This search targets a volume per atom of 20.428 Å³ (within 0.030 Å³) for LuInAu2 (Heusler) by varying the biaxial strain in the (001) plane. All runs use PBE in SIESTA. I could only run calculations at -3, -1.5, 0, +1.5 and +3 %, so the answer is restricted to these settings.

I start at +3 % and obtain 20.998 Å³. At this point my result was too high. It is known that stretching a crystal usually gives it more volume, so the next setting I chose was 0 %, and it yielded 20.688 Å³. Drawing a straight line through the two most recent results, I place the target at about −2.5 %. The calculation at −3 %, the closest setting available, yields 20.424 Å³. This matches the target of 20.428 Å³ within the tolerance, so I stopped the search after three runs.

All calculations described above appear in the following table, in the order they were made.

| strain (%) | volume per atom (Å³) |
|---|---|
| 3 | 20.998 |
| 0 | 20.688 |
| −3 | 20.424 |